# Adjusting the share of Ir replaced by Se to set the density of states near the Fermi level of IrO2 (rutile)

We look for the share of Ir replaced by Se that brings the density of states near the Fermi level of IrO2 (rutile) to 0.338 states/eV per atom, with a tolerance of 0.005 states/eV per atom. The calculations use HSE06 as implemented in the unnamed code. The calculations are limited to a fixed set of settings, namely 0, 6.25, 12.5 and 25 %.

The search begins at 25 %, with a result of 0.262 states/eV per atom. With the first run already at an end of the range and its value too low, there was just one direction left to go. Moving that way to 6.25 % gave 0.369 states/eV per atom. A linear estimate through the two most recent results points to about 11.7 %. At 12.5 %, the nearest setting available, we get 0.335 states/eV per atom. Since this lies within the tolerance, no further runs are needed.

The following table brings together each of the runs described above, kept in their original order.

```
share replaced (%)  DOS within 0.4 eV of the Fermi level (states/eV per atom)
25                                                                      0.262
6.25                                                                    0.369
12.5                                                                    0.335
```